Which of the 12 crystals of four elements has an effective hole mass of 0.603 mₑ, within 0.040 mₑ, is found by calculating candidates in turn with GLLB-SC in GPAW. The geometries come from an earlier relaxation with rev-vdW-DF2. Previous calculations provide the minimum direct gap of all candidates. They are collected in the following table.

```
candidate    structure  minimum direct gap (eV)
YGe2SbTe5         P3m1                     0.90
MoSiBr4N2         Amm2                     3.03
Sn2BiSb3Te8         Cm                     0.39
Ge2BiSb3Te8         Cm                     0.41
GeSnBi4Se8        C2/m                     0.70
Ge3SnSe3S           Pm                     1.40
WMoTeSe3          P3m1                     1.13
Ge3SnTeSe3          Pm                     1.05
GeBi2Sb2Se7      P-3m1                     0.43
Ge2SbAsTe5        P3m1                     0.41
SrPbSbI            R3m                     2.20
HfSn2SeS5         P3m1                     1.98
```

The choice is guided by earlier results for crystals of four elements: in these, a larger minimum direct gap mostly comes with a larger effective hole mass.

First candidate: Ge3SnSe3S, with 0.338 mₑ.

To raise the result, HfSn2SeS5 is taken next, with a larger minimum direct gap of 1.98 eV. It gives 0.599 mₑ.

The result is within the tolerance, so this is the crystal that was looked for.